Screening of films that contain tantalum for a given surface energy

Task: find which of 8 films that contain tantalum has a surface energy of 2.977 J/m², within 0.070 J/m². The surface energy is calculated for one candidate at a time with MACE-MPA-0 in MACE.

For each candidate, the mean nearest-neighbour distance from earlier calculations is as follows.

| candidate | crystal structure | film | mean nearest-neighbour distance (Å) |
|---|---|---|---|
| TaMoC2(11-20) | P-6m2 | 5.9 Å | 2.09 |
| TaWMo(110) | I4mm | 6.7 Å | 2.71 |
| TaNb3O8(010) | Cmmm | 10.5 Å | 1.98 |
| YTaO4(010) | P2_1/c | 4.9 Å | 1.95 |
| Ta5NbN6(10-10) | P-62m | 4.5 Å | 1.96 |
| YTaSi2(010) | Pmc2_1 | 10.6 Å | 2.58 |
| TiTa2Si6(001) | C222 | 6.6 Å | 2.58 |
| TaWMo2(010) | Cmm2 | 4.6 Å | 2.66 |

Among films that contain tantalum, a larger mean nearest-neighbour distance has mostly gone with a higher surface energy in earlier results, and the search uses this to choose the next candidate.

Starting with TaWMo2(010), the calculated surface energy is 2.719 J/m². This is too low, so a crystal with a larger mean nearest-neighbour distance is next: TaWMo(110), with 2.71 Å. It gives 2.971 J/m². The value agrees with 2.977 J/m² within tolerance, which identifies this crystal as the one being searched for.